We are looking among 8 crystals of space group P3m1 for one with a Fermi velocity of 3.14 ×10⁵ m/s, give or take 0.10 ×10⁵ m/s. Candidates are calculated one by one with PBE in FLEUR. The crystal structures had been relaxed beforehand with PBEsol. Here is the known mean atomic mass for every candidate.

| candidate | mean atomic mass (u) |
|---|---|
| CrCuTeSe | 81 |
| ZrWN | 96 |
| TiSnS | 66 |
| InAuTe2 | 142 |
| AlRh | 65 |
| CoNiCu | 60 |
| TiWN | 82 |
| HfWN | 125 |

The choice is guided by earlier results for crystals of space group P3m1, where a higher mean atomic mass usually came with a higher Fermi velocity.

Our first run is on ZrWN, which gives 6.28 ×10⁵ m/s. Since the value is too high, we try CoNiCu, which has a lower mean atomic mass of 60 u. Result: 3.08 ×10⁵ m/s. This crystal fits the requirement, which wraps up the search after two runs.